# Search over shear strain between [11-20] and [1-100] for a target minimum direct gap of AlGaO3 (R32)

Goal: a minimum direct gap of 3.911 eV (tolerance 0.004 eV) for AlGaO3 (R32), by adjusting the shear strain between [11-20] and [1-100]. Method: PBEsol in VASP. I can only run calculations at the following settings: 0, +1.5, +3 and +4.5 %.

The first run, at 0 %, gave 4.001 eV.

I started at the end of the available range and got a value that was too high. That leaves only the settings on one side, and I continued with +3 %, which gave 3.950 eV.

From a straight line through the last two runs I expected the target near +5.3 %. The run at +4.5 %, the nearest setting, gave 3.912 eV.

The result lies within the tolerance of the target, so no further runs are needed.